For Mg3SnTe2Se2 (Pmmm), the strain along [001] under uniaxial stress giving a volume per atom of 24.82 Å³ (within 0.01 Å³) is determined by a series of PET-OMAD-S runs in UPET 0.3.1. No settings other than 0, +0.75, +1.5 and +2.25 % were considered in the runs.

At 0 %, the first run yields 24.57 Å³. It is known that stretching a crystal usually gives it more volume. As the current value is too low, +0.75 % is run next and gives 24.66 Å³.

A straight line through the last two runs reaches the target at about +2.08 %. The nearest available setting, +2.25 %, gives 24.82 Å³. The target of 24.82 Å³ is met within the tolerance, and the search is stopped.

The complete sequence of runs is given in the table below.

| strain (%) | volume per atom (Å³) |
|---|---|
| 0 | 24.57 |
| 0.75 | 24.66 |
| 2.25 | 24.82 |